## Which of the crystals that contain germanium has the wanted minimum direct gap

Target: a minimum direct gap of 0.44 eV, within 0.10 eV. Candidates: 10 crystals that contain germanium. Each is calculated in turn with WC, using FLEUR MaX-R8.1. The crystal structures were relaxed beforehand with PBEsol.

Each candidate's mean atomic mass, known in advance, is given below.

```
candidate  structure  mean atomic mass (u)
Si2GeSnO8       Cmm2                  31.3
ZnCdGe2O6         R3                  41.9
La2MgGeO6     P4/mmm                  47.1
Ge2SiN4       spinel                  32.8
Si5GeN8        F-43m                  23.2
CaGaGeH         P3m1                  45.9
SiGe2       I4_1/amd                  57.8
SrGaGeH         P3m1                  57.7
SiGeO4        I4_1md                  27.5
Si3GeC4         P3m1                  25.6
```

The choice uses a trend from earlier results for crystals that contain germanium: where the mean atomic mass is higher, the minimum direct gap is mostly smaller.

The first candidate is Si3GeC4. Its minimum direct gap comes out as 3.22 eV. To lower the result, the next crystal has a higher mean atomic mass: SrGaGeH, 57.7 u, giving 0.41 eV. This is the crystal sought, and the search stops here after two runs.